Goal: a density of states near the Fermi level of 0.255 states/eV per atom, within 0.020 states/eV per atom. Candidates: 10 crystals that contain strontium. Method: LDA in GPAW, one candidate per run. From earlier calculations, the volume per atom of each candidate is known:

| candidate | structure | volume per atom (Å³) |
|---|---|---|
| SrHg | CsCl type | 28.839 |
| SrZn5 | P6/mmm | 16.916 |
| SrPtGe3 | I4mm | 19.729 |
| SrPb | Cmcm | 33.878 |
| SrAl2Ag2 | I4/mmm | 20.984 |
| SrSi | Cmcm | 26.003 |
| SrMg | CsCl type | 33.575 |
| Sr2Hg | I4/mmm | 35.259 |
| Sr2TiNbO6 | P4/mmm | 12.048 |
| SrZn2Ag2 | I4/mmm | 19.960 |

Earlier results for crystals that contain strontium show that a larger volume per atom mostly goes with a higher density of states near the Fermi level. This guides the choice. We start with SrMg. The result is 0.830 states/eV per atom. The result is above the target. Next: a crystal with a smaller volume per atom, namely SrZn5 (16.916 Å³). Result: 0.384 states/eV per atom. From a straight line through the two most recent points, a volume per atom of about 12.098 Å³ is expected to meet the target. Among those left, Sr2TiNbO6 (12.048 Å³) is nearest, and its result is 0.180 states/eV per atom. Result: no match. By the search rule and the data so far, the volume per atom should lie between 12.048 Å³ and 16.916 Å³. The remaining candidates all fall outside this range. Closest result: Sr2TiNbO6, with 0.180 states/eV per atom.